I tried to determine the pressure at which Ba2MgI2Cl4 (I4/mmm) reaches a volume per atom of 33.53 Å³, allowing a deviation of 0.10 Å³. All runs were done with PBEsol in VASP 6.6.1. My calculations are limited to the settings 0, 0.5, 1, 1.5 and 2 GPa.

My first run, at 0 GPa, gave 36.22 Å³. The value so far was too high. Since pressure lowers the volume per atom, I moved to 1 GPa, which gave 34.74 Å³. The straight line through the two most recent points meets the target at about 1.82 GPa, so I chose 2 GPa as the nearest possible setting. This gave 33.56 Å³. Since this lies within the tolerance, I took it as the final result and stopped.